A search of crystals that contain gallium for a chosen effective hole mass

Calculations with PBEsol in VASP are used, one candidate at a time, to find which of 14 crystals that contain gallium reaches an effective hole mass of 0.35 mₑ, allowing 0.04 mₑ.

For each candidate the band gap is already known from earlier calculations, and these values are collected in the following table.

```
candidate      structure  band gap (eV)
ScAl2GaO6          P-3m1          3.373
Sc3GaIn3N7           R3m          0.549
YScGaN3             Cmmm          0.423
Ga3SbO6               R3          1.466
Y3ScGa2N6           C2/m          0.835
Ga5As4P            I-4m2          0.670
Ca2GaCuTe4         I-42m          0.686
AlGa4P5              R3m          1.446
Al7GaP8              R3m          1.370
Ga2InAsP2             Cm          0.814
AlGa9In2N12         P31m          1.454
Sc2Al2GaP5          Imm2          1.063
AlGa2InSb2AsP         Cm          0.366
Al2GaB3N6           P3m1          3.432
```

Earlier results for crystals that contain gallium show that those with a larger band gap mostly have a larger effective hole mass, and this guides the choice of candidates.

The search opens with Ga2InAsP2, for which the result is 0.14 mₑ. The value is too low, which points to a larger band gap. The next choice, Al7GaP8 at 1.370 eV, yields 0.36 mₑ. This meets the target of 0.35 mₑ within the tolerance, so this crystal is the match, after two runs.